For V3Pt (Pm-3n), the lattice parameter a depends on the share of V replaced by Hf. Runs with HSE06 in the unnamed plane-wave code find the share of V replaced by Hf that gives 4.790 Å, within 0.006 Å. The available settings are 0, 4.17, 8.33 and 16.67 %. No other setting can be run.

At 16.67 %, the first run gives 4.881 Å. The first run used a setting at one end of the range. Its value was too high. Only settings on one side remain. The next run uses 4.17 %. It gives 4.794 Å. This matches 4.790 Å within the tolerance. The search stops after two runs.